This problem asks for the biaxial strain in the (100) plane that brings the density of NbWMoS6 (Cm) to 5.898 g/cm³, within 0.010 g/cm³. Each run is a PBE+D3(BJ) calculation in GPAW. The settings for which runs can be made are limited to -1, 0, +1 and +2 %. Values between or beyond these cannot be calculated.

Starting at +2 %, the calculation gives 5.835 g/cm³.
It is known that stretching a crystal usually lowers its density. As the value so far is too low, the next setting lies on the side this indicates, and the run at +1 % gives 5.894 g/cm³.
This lies within the tolerance of the target value, and no further runs are needed.